# Search for a target density among crystals of space group P4mm

The aim is a crystal among 13 crystals of space group P4mm whose density is 9.33 g/cm³, within 0.30 g/cm³. The density is obtained with PBEsol in VASP for one candidate after another.

The table lists the known mean atomic mass of every candidate.

| candidate | mean atomic mass (u) |
|---|---|
| MnCr3GaSn | 67 |
| Al7NiPt2Ru4 | 74 |
| YSc4BN6 | 30 |
| Mn2Fe2Co3Pt7 | 126 |
| AlAuTeSe | 108 |
| ZrHfPb2O6 | 78 |
| BaCa2AsP | 65 |
| TaNb2Ru2W | 125 |
| TaAlCu2 | 84 |
| LuYAu2Bi4 | 187 |
| LiLaAg4Ge4 | 87 |
| Y2Zn2AuPt | 117 |
| CaLi2ZrAs4 | 56 |

The choice among crystals of space group P4mm is guided by earlier results. Within crystals of space group P4mm, a higher mean atomic mass mostly comes with a higher density. For Mn2Fe2Co3Pt7, the first candidate, the density comes out as 15.58 g/cm³. This is too high, so a crystal with a lower mean atomic mass is next: CaLi2ZrAs4, at 56 u. It gives 4.97 g/cm³. Linear estimation places the target at a mean atomic mass near 85 u. Among the candidates left, TaAlCu2 lies nearest, at 84 u, and its result is 10.13 g/cm³. By a straight line through the two latest results, the target lies near a mean atomic mass of 80 u. The nearest remaining candidate is ZrHfPb2O6, with 78 u, which gives 9.11 g/cm³. After four runs, ZrHfPb2O6 gives 9.11 g/cm³, which meets the target of 9.33 g/cm³.